In this protocol the effective hole mass of 10 crystals that contain nitrogen is calculated one crystal after the other with LDA in SIESTA until one of them reaches 0.975 mₑ within 0.010 mₑ. As a preliminary step, the crystal structures had been relaxed with PBEsol, and these structures were then used unchanged.

The starting point is the minimum direct gap of the candidates, taken from earlier calculations and given in the following table.

```
candidate	minimum direct gap (eV)
YScInN3 (Imm2)	1.408
Ga5In2N7 (I-4m2)	0.894
Si3N4 (P6_3/m)	4.247
YSc4InN6 (Pm)	0.409
Zn2GeSnN4 (Pc)	1.038
Al3Ga3In2N8 (Pm)	1.611
AlGa2N3 (C2/c)	1.246
Y4GaN5 (R-3m)	1.009
AlGa5N6 (P3m1)	2.292
Al2GaBN4 (I-42m)	3.035
```

Since earlier results for crystals that contain nitrogen show a larger effective hole mass mostly accompanying a larger minimum direct gap, this relation serves as a guide in the search. For Zn2GeSnN4, with which the search opens, the result is 0.350 mₑ. The result is below the target, so we continue with Si3N4, a candidate with a larger minimum direct gap (4.247 eV), and obtain 0.980 mₑ. Since the value falls inside the tolerance, the search ends here with this crystal as the one sought.